The question was at which pressure the volume per atom of AlGaInP3 (Cm) reached 22.2 Å³, within 0.1 Å³. We answered it with MACE-MPA-0 calculations in MACE 0.3.16. The available settings were 0, 1, 2 and 4 GPa. No others could be used.

The first run was at 0 GPa. It gave 22.7 Å³. The current value was too high. The next step followed from the fact that pressure lowers the volume per atom. We chose 2 GPa. It gave 22.1 Å³. This was within the tolerance. The search stopped. Interpolating between the runs, exactly 22.2 Å³ would have been reached at about 1.67 GPa.